Which of 13 films with (11-20) faces reaches an ionisation energy of 5.9 eV, to within 0.1 eV? Candidates are calculated in turn with PBEsol in GPAW. Values of the band gap, known from earlier calculations, are given for each candidate in the table below.

| candidate | crystal structure | film | band gap (eV) |
|---|---|---|---|
| MgGeN2(11-20) | P3m1 | 11.2 Å | 0.7 |
| MgZn3O4(11-20) | P3m1 | 8.1 Å | 1.7 |
| SrClF(11-20) | P6_3/mmc | 4.1 Å | 5.6 |
| GaInTe2(11-20) | R-3m | 4.2 Å | 0.4 |
| MgZnPI(11-20) | P3m1 | 6.4 Å | 1.6 |
| TiZnO3(11-20) | R-3 | 5.1 Å | 2.8 |
| ScAl2P3(11-20) | P-6m2 | 3.6 Å | 0.5 |
| BaSrZnAs2(11-20) | P3m1 | 4.4 Å | 0.3 |
| Sn2TeS(11-20) | R-3m | 8.5 Å | 0.6 |
| Zn2PI(11-20) | R3m | 4.0 Å | 2.6 |
| MgCdTeS(11-20) | R3m | 6.5 Å | 1.9 |
| GaSb(11-20) | wurtzite | 8.6 Å | 0.9 |
| ZnSiN2(11-20) | R-3m | 8.5 Å | 1.3 |

Within films with (11-20) faces, those with a larger band gap have mostly shown a higher ionisation energy in earlier results, and the selection follows this rule.

First, GaInTe2(11-20) is calculated, giving an ionisation energy of 5.2 eV. With the result below the target, the search moves to a larger band gap and takes ZnSiN2(11-20) (1.3 eV), which gives 5.3 eV. A value that is too low calls for a larger band gap, so MgCdTeS(11-20), whose band gap is 1.9 eV, is calculated next, giving 5.7 eV. A linear estimate from the last two results places the target near a band gap of 2.2 eV. The closest remaining candidate is Zn2PI(11-20) (2.6 eV), which yields 5.9 eV. With this result the crystal sought is found, and no further candidates are examined.